**Locating a specified density among crystals that contain sulfur**

Candidates: 10 crystals that contain sulfur. The density of each is calculated in turn with r2SCAN in VASP until one reaches 4.3 g/cm³ within 0.1 g/cm³.

The candidates and their known mean atomic mass values are as follows.

```
candidate	structure	mean atomic mass (u)
Cu3AsSe2S2	Cmm2	61.0
Na3NbS4	I-43m	36.3
Sc2GeS4	Cmme	41.5
Cd2SnSe2S	I4mm	88.9
Ca4SeS3	Pm-3m	41.9
Zn4CdS5	R3m	53.4
Zr3Si4SnS2O14	Pm	33.0
Cd3HgTeSeS2	Amm2	101.1
GeSb2Te2S2	Cm	90.8
CdHg2SnS4	Pmmm	95.1
```

Earlier results for crystals that contain sulfur show that a higher mean atomic mass mostly goes with a higher density. This guides the choice among crystals that contain sulfur.

1. Cu3AsSe2S2 is calculated first. Its density is 5.1 g/cm³.
2. The last value is too high. Moving to a lower mean atomic mass, the next candidate is Ca4SeS3, with 41.9 u. It gives 2.9 g/cm³.
3. A straight line through the last two results places the target at a mean atomic mass of about 54.1 u. Of the remaining candidates, Zn4CdS5 is nearest, at 53.4 u, and gives 4.3 g/cm³.

This crystal satisfies the requirement, so no further candidates are checked. Total: three runs.